Calculations with MACE-MPA-0 in MACE 0.3.16 are used to find, among 10 films with (001) faces that contain molybdenum, one with a surface energy of 3.6 J/m² within 0.1 J/m². Each calculation treats a single candidate. For each candidate, the table below gives the mean nearest-neighbour distance obtained in previous calculations.

```json
[
  {"candidate": "Nb2W3Mo2(001)", "crystal structure": "C2/m", "film": "14.0 Å", "mean nearest-neighbour distance (Å)": 2.6938},
  {"candidate": "ZnMoO4(001)", "crystal structure": "P2/c", "film": "7.3 Å", "mean nearest-neighbour distance (Å)": 1.8496},
  {"candidate": "W2Mo3(001)", "crystal structure": "C2/m", "film": "8.1 Å", "mean nearest-neighbour distance (Å)": 2.6299},
  {"candidate": "MoSiGe(001)", "crystal structure": "Cmcm", "film": "4.6 Å", "mean nearest-neighbour distance (Å)": 2.5457},
  {"candidate": "MoGe2(001)", "crystal structure": "Pnma", "film": "8.5 Å", "mean nearest-neighbour distance (Å)": 2.5977},
  {"candidate": "MnMoO4(001)", "crystal structure": "P2/c", "film": "9.9 Å", "mean nearest-neighbour distance (Å)": 1.8729},
  {"candidate": "WMo2Si6(001)", "crystal structure": "Immm", "film": "19.2 Å", "mean nearest-neighbour distance (Å)": 2.5795},
  {"candidate": "Ti2Mo5(001)", "crystal structure": "C2/m", "film": "13.9 Å", "mean nearest-neighbour distance (Å)": 2.6524},
  {"candidate": "Co2MoB4(001)", "crystal structure": "Immm", "film": "12.4 Å", "mean nearest-neighbour distance (Å)": 1.9291},
  {"candidate": "CoMo2S4(001)", "crystal structure": "C2/m", "film": "10.8 Å", "mean nearest-neighbour distance (Å)": 2.2757}
]
```

The selection relies on a trend found earlier for films with (001) faces that contain molybdenum: a larger mean nearest-neighbour distance mostly accompanies a higher surface energy.

The search begins with Ti2Mo5(001). Its surface energy is 3.0 J/m². Being below the target, the result points to a crystal with a larger mean nearest-neighbour distance. For Nb2W3Mo2(001), with 2.6938 Å, the calculation gives 3.6 J/m². With this result the search among the crystals is complete, after two runs.